**Finding the biaxial strain in the (0001) plane that gives SiO2 (P3_221) a chosen density**

I want to find the biaxial strain in the (0001) plane at which SiO2 (P3_221) has a density of 2.67 g/cm³, within 0.01 g/cm³. For this I use PBE in SIESTA. The runs I have available cover -1, -0.5, 0, +0.5 and +1 % and nothing in between.

My first calculation is at 0 %. It gives 2.65 g/cm³. So far the result is too low, and I know that stretching a crystal usually lowers its density. That points me to −1 %. It gives 2.69 g/cm³.

A linear estimate based on the last two runs points to about −0.50 %. At −0.5 %, the nearest available setting, the result is 2.67 g/cm³. This is near enough to 2.67 g/cm³, and the search is finished.

All the runs I went through are set out below in the order in which they were done.

```
strain (%)  density (g/cm³)
0                      2.65
−1                     2.69
−0.5                   2.67
```